Calculations with PBE in CP2K are used to determine the pressure at which the change in volume per atom of TiTaNb2N4 (P4/mmm) comes to -0.46 %, within a tolerance of 0.07 %. The calculations, however, can only be carried out at 1.5, 3, 4.5 and 6 GPa, and at no other settings.

Starting at 4.5 GPa, we obtain -1.43 %. This is too low, and a single run does not tell us which way to move, so a second run is made at 3 GPa. It gives -0.96 %.

Drawing a straight line through the two latest results, we expect the target near 1.4 GPa. We therefore run at 1.5 GPa, the closest setting available, and obtain -0.49 %. Since this is within the tolerance, no further runs are needed, and the search ends after three runs.